## Search over pressure for a target lattice parameter a of Ba3TiO5 (I4/mcm)

I wanted to know at which pressure the lattice parameter a of Ba3TiO5 (I4/mcm) reaches 6.9689 Å, within 0.0400 Å. I answered this with calculations using rigid-ion Morse in LAMMPS 22 Jul 2025. Calculations are possible at 0, 4, 8 and 16 GPa only, and at no other setting.

I started at 0 GPa, which gives 7.3745 Å. So far the value is too high. Since pressure usually shortens the lattice parameters, I moved to 4 GPa, which gives 7.2004 Å.

A straight line through the two latest runs points to about 9.3 GPa. The nearest available setting is 8 GPa, where I obtained 7.0676 Å. That was the right direction, but not far enough. The next run, at 16 GPa, gives 6.8679 Å. Neither 8 GPa nor 16 GPa gives a result within the tolerance, although 6.9689 Å lies between the two, and no setting lies between them. I report 8 GPa as the closest, at 7.0676 Å. A straight line through both results meets 6.9689 Å at about 12.0 GPa.